# Finding a suitable mean nearest-neighbour distance among crystals of three elements

The aim is to find, among 9 crystals of three elements, a crystal whose mean nearest-neighbour distance is 1.96 Å to within 0.04 Å. Candidates were calculated one after another using MACE-MPA-0 in MACE 0.3.16.

For every candidate, the mean atomic mass is known beforehand and given below.

| candidate | structure | mean atomic mass (u) |
|---|---|---|
| Sc2VN3 | P-3m1 | 30.5 |
| MgSnTe2 | P4/mmm | 99.6 |
| ZrCo2Sn2 | I4/mmm | 89.3 |
| Mg4Ta2O9 | P-3c1 | 40.2 |
| Cu2CN2 | I4/mmm | 33.4 |
| Ga4BiSb3 | Pmm2 | 106.6 |
| Nb2CuSi2 | Immm | 61.1 |
| CaSO4 | Cmcm | 22.7 |
| ZrHfN2 | P3m1 | 74.4 |

The selection is guided by earlier results for crystals of three elements: in these, a higher mean atomic mass mostly goes with a larger mean nearest-neighbour distance.

The first candidate is ZrCo2Sn2, whose mean nearest-neighbour distance comes out as 2.61 Å.

The value lies above the target. Mg4Ta2O9, whose mean atomic mass is lower at 40.2 u, is therefore calculated next and gives 1.99 Å.

This crystal meets the target within the tolerance and is the one sought.